Required strain along [100] under uniaxial stress for a given density of Mn6ZnSnC2 (P4/mmm)

This memo records a search for the strain along [100] under uniaxial stress at which Mn6ZnSnC2 (P4/mmm) reaches a density of 7.92 g/cm³, give or take 0.01 g/cm³. All runs use PBEsol in GPAW. For this check, calculations are possible at 0, +1.2, +2.4 and +3.6 % only, and I cannot add intermediate settings.

Starting point: 0 %, with a result of 8.02 g/cm³. The value so far is too high. Since stretching a crystal usually lowers its density, I moved to +1.2 %, which gave 7.97 g/cm³. From the last two runs, a linear estimate points to about +2.4 %, so I chose +2.4 % as the nearest available setting. It gives 7.91 g/cm³. This meets the target: at +2.4 % the result is 7.91 g/cm³. The search took three runs.